# Crystals that contain gallium screened for a given estimated Vickers hardness

The question was which of 11 crystals that contain gallium would give an estimated Vickers hardness of 3.96 GPa, with a tolerance of 0.10 GPa. Candidates were calculated one after the other with LDA in CP2K 2026.2. The table below gives the formation energy for each candidate, taken from calculations made earlier.

| candidate | structure | formation energy (eV/atom) |
|---|---|---|
| Al2GaInSb4 | Pm | −0.1439 |
| GaAl3As4 | P-43m | −0.4547 |
| Ga5In3Sb8 | I-4m2 | −0.1062 |
| AlGa4Sb5 | Imm2 | −0.1588 |
| GaAlP2 | P3m1 | −0.5236 |
| Al3GaSbAs3 | R3m | −0.3511 |
| AlGa2N3 | I-4m2 | −1.1229 |
| Ga4As3P | P-43m | −0.3504 |
| Ga2AsP | P-4m2 | −0.3705 |
| Ga3InP4 | P-43m | −0.3552 |
| Al3Ga3Sb2As3P | P31m | −0.3339 |

Among crystals that contain gallium, earlier results indicated that the estimated Vickers hardness was mostly lower where the formation energy was higher. The search was guided by this.

First, Al2GaInSb4 was calculated, giving an estimated Vickers hardness of 4.43 GPa. Since the value was too high, the next candidate had a higher formation energy. This was Ga5In3Sb8, with a formation energy of −0.1062 eV/atom, and it gave 3.99 GPa. This was the crystal we had been looking for, and the search ended there.